**Finding the right share of Co replaced by Mn for a target lattice parameter c of CoSn (P6/mmm)**

At what share of Co replaced by Mn is the lattice parameter c of CoSn (P6/mmm) equal to 4.1645 Å, within 0.0100 Å? We settle this with PBEsol calculations in the unnamed code. Only the settings 0, 33.3, 50, 83.3 and 100 % can actually be computed here.

We start at 83.3 % and get 4.3851 Å. This lies above the target. To see which way the value moves, we run at 33.3 % as well and get 4.3193 Å.

Closer, but short of the target, so the next run is at 0 %, a bit further. Result: 4.1705 Å. That is within the tolerance, so the search ends here after three runs.

All runs so far, listed in the order they were done:

| share replaced (%) | c (Å) |
|---|---|
| 83.3 | 4.3851 |
| 33.3 | 4.3193 |
| 0 | 4.1705 |